The task is to pick out, from 9 crystals of space group Cmmm that contain tungsten, one that has a phonon-limited resistivity at 300 K of 5.53 μΩ cm within 0.40 μΩ cm. We calculate the phonon-limited resistivity at 300 K for a single candidate at a time with r2SCAN, run in the unnamed plane-wave code.

We can draw on earlier calculations here, since they give the Drude plasma energy of every candidate. The table that follows summarizes them.

| candidate | Drude plasma energy (eV) |
|---|---|
| Ta5W | 7.06 |
| TaWMo4 | 6.82 |
| WMoSi2Ge2 | 2.39 |
| VW | 7.16 |
| TaW | 7.77 |
| RuW | 4.74 |
| NbW | 8.06 |
| NbWSi2Ge2 | 4.25 |
| Co2WMo | 6.57 |

Earlier work on crystals of space group Cmmm that contain tungsten shows a trend that helps here, since a higher Drude plasma energy tends to come with a lower phonon-limited resistivity at 300 K. Following this trend, we can pick the next candidate more sensibly.

For TaWMo4, the first candidate, the result is 6.04 μΩ cm. This is too high, so we next try a crystal with a higher Drude plasma energy: VW, whose Drude plasma energy is 7.16 eV. It gives 8.91 μΩ cm. The rule of thumb did not work for VW, whose result lies further from the target. The Drude plasma energy is evidently not the whole story, and we keep searching. Since the result is too high, the next candidate should have a higher Drude plasma energy. NbW, at 8.06 eV, gives 5.30 μΩ cm. This crystal therefore meets the target of 5.53 μΩ cm within the tolerance, and the search stops after three runs.